### Selecting from crystals of three elements by effective electron mass

The question here is which of 8 crystals of three elements has an effective electron mass of 0.18 mₑ, within 0.01 mₑ. The effective electron mass is calculated for one candidate at a time with PBE+D4 in CP2K. A prior relaxation with PBE+D3(BJ) provided the crystal structures on which these calculations are based. The following table gives the minimum direct gap of the candidates, taken from calculations made earlier.

| candidate | structure | minimum direct gap (eV) |
|---|---|---|
| Ga4TeSe3 | P3m1 | 0.408 |
| Al2PN | P-6m2 | 0.686 |
| B4PN3 | Pmm2 | 1.254 |
| In3Se2S | Cm | 0.415 |
| GaIn3Se4 | Cm | 0.320 |
| As4Se3S3 | Cm | 0.867 |
| AlB5N6 | R32 | 3.727 |
| MgZnBr4 | P2/m | 3.371 |

The choice is guided by earlier results for crystals of three elements, where the effective electron mass is mostly larger when the minimum direct gap is larger.

The search starts with Al2PN, and the calculation gives 0.14 mₑ. This is too low, so the next candidate should have a larger minimum direct gap. The choice is As4Se3S3, whose minimum direct gap is 0.867 eV, and it gives 0.17 mₑ. With this value the crystal meets the requirement, and no further candidates need to be calculated.